Finding the biaxial strain in the (100) plane that gives In8Sb3As2P3 (Pm) a chosen in-plane stress

For In8Sb3As2P3 (Pm), the question is which biaxial strain in the (100) plane gives an in-plane stress of 2.9 GPa, with a tolerance of 0.3 GPa. The runs use PBEsol in VASP. Calculations are available only at -3, -1.5, +1.5 and +3 %.

A first run at −1.5 % yields −1.7 GPa.
The value found up to this point is too low. More stretching needs more tensile stress, so the search moves to +3 %, where the result is 2.9 GPa.
The target is reached within the tolerance, and the search finishes here.